AuHg2Bi (F-43m): pressure required for a target Fermi velocity

The pressure is sought at which AuHg2Bi (F-43m) has a Fermi velocity of 8.24 ×10⁵ m/s, within 0.03 ×10⁵ m/s, using calculations with r2SCAN in GPAW. No settings other than 0, 1.5, 3 and 6 GPa were accessible to the calculations.

The search starts at 0 GPa, which gives 8.11 ×10⁵ m/s. The first run, at the extreme end of the available settings, gives a value below the target, so only the settings on one side remain. The next is 3 GPa, which gives 8.40 ×10⁵ m/s. A straight line through the last two runs reaches the target at about 1.3 GPa. The nearest available setting, 1.5 GPa, gives 8.26 ×10⁵ m/s. This is close enough to the target, and three runs suffice.